For 12 crystals of space group P3m1, the question is which one reaches a minimum optical phonon frequency of 27 cm⁻¹ within 3 cm⁻¹. One candidate after another is calculated with PET-MAD-S 1.6, using UPET. Known from earlier calculations, the bulk modulus of the candidates is as follows.

```
candidate	bulk modulus (GPa)
TaWMo3P5	201
HgGeN2	129
Al3CuIrMo3	164
MgCdHgS3	57
GaIn2As2P	61
Mg3Cd3Te5Se	37
AlGa2In3P6	72
ScAlIn4N6	147
CdSnTeSe	32
SiSn2Pb5	36
AlB5As2P4	129
Hf2WCN2	274
```

Earlier results for crystals of space group P3m1 show that those with a higher bulk modulus mostly have a higher minimum optical phonon frequency, and this guides the choice.

For the first candidate, ScAlIn4N6, the minimum optical phonon frequency comes out as 50 cm⁻¹. Too high a result leads to AlGa2In3P6, a candidate with a lower bulk modulus (72 GPa). The calculation gives 39 cm⁻¹. Because the last result is too high, SiSn2Pb5 is chosen next for its lower bulk modulus, 36 GPa. It yields 18 cm⁻¹. A straight line through the last two results places the target at a bulk modulus of about 51 GPa. Of the remaining candidates, MgCdHgS3 comes closest (57 GPa), and it gives 28 cm⁻¹. With this value inside the tolerance, the search is complete after four runs.